The task is to find, among 9 films that contain oxygen, a crystal whose ionisation energy is 5.95 eV, within 0.10 eV. Each candidate is calculated in turn with PBE+D3 as implemented in SIESTA. All structures used here were relaxed beforehand with PBEsol.

The table below lists the band gap of the candidates, as obtained in earlier calculations.

| candidate | crystal structure | film | band gap (eV) |
|---|---|---|---|
| Li2ZnGeO4(010) | C2/m | 7.3 Å | 2.363 |
| NaAgO(110) | I4/mmm | 13.2 Å | 1.509 |
| AlInO3(11-20) | R3c | 7.7 Å | 1.833 |
| Al2O3(001) | C2/m | 10.9 Å | 2.802 |
| CdO(100) | P4_2/mnm | 12.2 Å | 0.347 |
| SnSiO4(100) | P-42_1m | 8.9 Å | 1.845 |
| SbPO4(010) | P2_1/m | 7.3 Å | 3.857 |
| ZnHgO2(11-20) | P3m1 | 6.7 Å | 1.331 |
| MgZnO2(110) | P4/mmm | 6.4 Å | 1.461 |

For films that contain oxygen, earlier results indicate that the ionisation energy is mostly higher when the band gap is larger. The search makes use of this. Starting with CdO(100), we obtain an ionisation energy of 5.58 eV. The value falls short of the target, so we turn to a larger band gap and calculate ZnHgO2(11-20) (1.331 eV), which yields 5.92 eV. This crystal matches the target of 5.95 eV within the tolerance and is the one that was looked for.